We seek the share of P replaced by Sb at which Al5AsP4 (I-4) has a mean nearest-neighbour distance of 2.590 Å, to within 0.010 Å. The mean nearest-neighbour distance is calculated with MACE-MPA-0 using MACE. Consider only 0, 25, 50, 75 and 100 %, since runs at any other setting are not possible here.

Start with 0 %. The result is 2.385 Å. The first value is too low, and it was obtained at an end of the range. Only one direction is left. Setting 25 % gives 2.414 Å.

The change was in the right direction but insufficient. Continuing to 75 % gives 2.492 Å. We proceed further, to 100 %, because the previous step fell short. It gives 2.588 Å. The value is accepted. In total, four runs were made.